**Screening crystals that contain zirconium by their density**

Our goal is a density of 6.738 g/cm³, within 0.080 g/cm³, and the candidates are 9 crystals that contain zirconium. Each is calculated separately with rigid-ion Morse using LAMMPS. Below, the candidates are listed together with their mean atomic mass, which is already known.

```
candidate      structure  mean atomic mass (u)
ZrGeO4              P2/c                    38
ZrSnO4          I4_1/amd                    46
ZrGeO4            P4/nbm                    38
Li4Zr2SiGeO10      P-4m2                    26
Ba4ZrTiSn2O12     I4/mmm                    56
BaZrFe2O6         P4/mmm                    44
ZrTiO4          I4_1/amd                    34
Zr4TiO10            R-3m                    38
Li2ZrO3             C2/c                    26
```

The choice of candidates is guided by what earlier results show for crystals that contain zirconium, namely that those with a higher mean atomic mass mostly have a higher density.

The search begins with ZrSnO4, which yields 5.629 g/cm³. Since the value lies below the target, we turn to a crystal with a higher mean atomic mass, namely Ba4ZrTiSn2O12 with 56 u, and obtain 6.685 g/cm³. Because this result meets the target of 6.738 g/cm³ within the tolerance, this crystal is the one the search was after.